**Ti2NbAlC2 (P3m1): the pressure needed for a target volume per atom**

For Ti2NbAlC2 (P3m1), the pressure is sought that brings the volume per atom to 12.44 Å³, within 0.04 Å³, using PBE calculations in the unnamed plane-wave code. Calculations are available only at 0, 3, 6, 9 and 12 GPa.

The search starts at 0 GPa, which gives 13.04 Å³.
The value so far is too high. Since pressure lowers the volume per atom, the next run uses 3 GPa, which gives 12.82 Å³.
By a linear estimate the target lies at about 8.2 GPa. The run at 9 GPa, the nearest setting, gives 12.43 Å³.
This matches the target within the tolerance. The search ends here, after three runs.